In this exercise, the minimum direct gap of 11 crystals of space group P3m1 that contain arsenic is calculated one candidate at a time, using rSCAN in GPAW, until one comes within 0.100 eV of 1.215 eV.

Each candidate is listed below together with its mean atomic mass, which is known in advance.

| candidate | mean atomic mass (u) |
|---|---|
| B3AsP2 | 28.2 |
| GaAlAs2 | 61.6 |
| In2AsP | 83.9 |
| AlInAs2 | 72.9 |
| Ga3AsP2 | 57.7 |
| AlGa5As6 | 68.8 |
| In3AsP2 | 80.2 |
| B3Sb2As | 58.5 |
| Al3AsP2 | 36.3 |
| GaIn2AsP2 | 72.7 |
| YAlAs2 | 66.4 |

To guide the choice, we rely on earlier results for crystals of space group P3m1 that contain arsenic: where the mean atomic mass is higher, the minimum direct gap is mostly smaller.

For AlInAs2, the first candidate, the calculated minimum direct gap is 1.052 eV.

The value lies below the target, and the next choice is therefore GaIn2AsP2, with a lower mean atomic mass of 72.7 u. Its result is 0.420 eV.

The rule of thumb fails here: GaIn2AsP2 lies further from the target than before. The mean atomic mass is not all that counts, and the search continues. Since the value is too low, we try B3Sb2As, whose mean atomic mass is lower at 58.5 u. The result is 1.236 eV.

As this falls within the tolerance, the search ends with this crystal, after three runs in total.